Calculations with SevenNet-0 in SevenNet 0.13.0, made for one candidate at a time, are used to identify which of 9 crystals that contain niobium has a volume per atom of 16.791 Å³, within 0.200 Å³.

Known values of the mean atomic mass for all candidates appear in the table below.

| candidate | structure | mean atomic mass (u) |
|---|---|---|
| TaNbP2 | Pmm2 | 84.0 |
| Nb3AsP2 | Imm2 | 69.3 |
| Li2NbBiO6 | R-3 | 41.2 |
| HfNb2GeO8 | Cm | 47.1 |
| KNaNb2O6 | P4/mmm | 34.4 |
| KEuHfNbO6 | P4/nmm | 55.8 |
| NbPb2BiO6 | Pmm2 | 81.2 |
| NbAlMoC | P-6m2 | 57.0 |
| Zr2NbO6 | I4/mmm | 41.3 |

Guided by earlier results for crystals that contain niobium, in which a higher mean atomic mass mostly came with a larger volume per atom, the search picks its candidates accordingly.

For the first candidate, NbAlMoC, the volume per atom comes out as 14.219 Å³. Too low a result leads to NbPb2BiO6, a candidate with a higher mean atomic mass (81.2 u). The calculation gives 17.683 Å³. The last two results, on a straight line, point to a mean atomic mass near 75.0 u. Among the candidates not yet calculated, Nb3AsP2 (69.3 u) lies nearest and gives 16.891 Å³. This crystal is therefore the one sought, and the search ends.